Among 10 crystals of four elements, we look for a minimum direct gap of 5.136 eV, allowing a tolerance of 0.200 eV. The minimum direct gap is computed with GLLB-SC in GPAW, one candidate at a time. The geometries were taken from a preceding relaxation with PBEsol.

The table below lists the known mean atomic mass of every candidate.

| candidate | mean atomic mass (u) |
|---|---|
| Sr2HfSnO6 (I4/m) | 56.8 |
| HfTiPb2O6 (R3m) | 73.7 |
| ZrAl2PbO6 (Imm2) | 44.8 |
| Zn2Be2SeS3 (P3m1) | 40.5 |
| Pb4TeSe2S (Cm) | 143.3 |
| Zn3Cd2HgSe6 (P3m1) | 91.3 |
| Ge3Sn2Te3S2 (Cm) | 90.2 |
| AlCd2AgS4 (Pmn2_1) | 61.0 |
| Cd6TeSeS4 (R3) | 84.1 |
| Na2Ga2Te3Se (Fmm2) | 80.9 |

Among crystals of four elements, a higher mean atomic mass has mostly gone together with a smaller minimum direct gap in earlier results, and the choice of candidates is guided by this.

A first calculation for Sr2HfSnO6 yields 7.215 eV. The value exceeds the target, so we turn to a higher mean atomic mass and calculate Cd6TeSeS4 (84.1 u), which yields 1.798 eV. The last two results define a straight line that reaches the target at a mean atomic mass of about 67.3 u. The nearest candidate still available is AlCd2AgS4, with 61.0 u, and its result is 3.015 eV. For the wanted crystal, the guiding rule and the computed results point to a mean atomic mass in the range from 56.8 u to 61.0 u. None of the candidates not yet tried lies within that range, and so the search stops after the three runs. The nearest value we obtained was 7.215 eV, for Sr2HfSnO6.